The question was which biaxial strain in the (001) plane brings the density of RuO2 (rutile) to 7.211 g/cm³, give or take 0.030 g/cm³. I answered it with PET-MAD-S 1.6 runs in UPET. The calculations can only be done at -3, -1.5, 0, +1.5 and +3 %, so those are the values to pick from.

I began with a run at 0 %. It came out at 7.085 g/cm³. So far the value is too low. Since stretching a crystal usually lowers its density, the next setting should be -3 %. It gives 7.370 g/cm³. From the last two runs, a linear estimate gives roughly -1.3 %. So I ran -1.5 %, the nearest setting. That gave 7.227 g/cm³. This lies within the tolerance of the target. The search took three runs.